This search looks among 12 crystals that contain iodine for one whose formation energy is -0.76 eV/atom within 0.02 eV/atom, calculating candidates one by one with rVV10 in VASP.

The candidates and their known mean atomic mass are listed below.

<table>
<tr><th>candidate</th><th>structure</th><th>mean atomic mass (u)</th></tr>
<tr><td>ZnIn2P2I2</td><td>R3m</td><td>87.25</td></tr>
<tr><td>ZnAl2P2I2</td><td>R3m</td><td>62.16</td></tr>
<tr><td>BaI2</td><td>R-3m</td><td>130.38</td></tr>
<tr><td>Al2Ga4As3I3</td><td>Cm</td><td>78.19</td></tr>
<tr><td>Ga2AsI</td><td>Cm</td><td>85.32</td></tr>
<tr><td>Ga2SbI</td><td>P3m1</td><td>97.03</td></tr>
<tr><td>LuPbAsI2</td><td>P-6m2</td><td>142.18</td></tr>
<tr><td>SnH9C3I</td><td>P2_1/m</td><td>20.77</td></tr>
<tr><td>Ag2ICl</td><td>Amm2</td><td>94.52</td></tr>
<tr><td>Ge3SnI8</td><td>R-3m</td><td>112.65</td></tr>
<tr><td>Ga2IN</td><td>P-6m2</td><td>70.09</td></tr>
<tr><td>SrPbPI</td><td>Pmm2</td><td>113.17</td></tr>
</table>

For crystals that contain iodine, earlier results indicate that the formation energy is mostly lower where the mean atomic mass is higher, and the search made use of this.

We begin with Ga2SbI, which gives -0.19 eV/atom.

The result is above the target, so BaI2, with a higher mean atomic mass of 130.38 u, is calculated next and gives -2.07 eV/atom.

From the last two results, a linear estimate suggests a mean atomic mass of about 107.14 u. Among the remaining crystals, Ge3SnI8 (112.65 u) lies nearest and gives -0.75 eV/atom.

Since this result lies within the tolerance, the crystal is the one sought, and no further candidates were needed.